The task is to locate the pressure for which the mean nearest-neighbour distance of NiCu3Ag2Sn2 (R3m) equals 2.6416 Å, with a tolerance of 0.0020 Å. All runs use PBE in VASP. Calculations are available only at 0, 1.5, 3 and 4.5 GPa, so the question can be answered only for these settings.

The first run, at 0 GPa, gives 2.6536 Å.
It is known that pressure usually brings the atoms closer together. With the current value too high, the search therefore continues at 1.5 GPa, where the result is 2.6427 Å.
That value is acceptable, and the search is complete.